To find the biaxial strain in the (010) plane that brings the mean nearest-neighbour distance of BaTiO3 (Amm2) to 2.0485 Å (within 0.0020 Å), I ran a series of PBE calculations with CP2K. You can't pick an arbitrary value here. Runs are possible only at -4.5, -3, -1.5 and 0 %.

I started at 0 %, which gives 2.0681 Å. The value so far is too high. Since stretching a crystal usually moves its atoms apart, the next setting to try is -1.5 %, and that gives 2.0596 Å. Fitting a straight line to the last two runs suggests -3.5 %. The closest setting on offer is -3 %, and the result is 2.0494 Å. The result is within the tolerance around the target, which ends the search after three runs.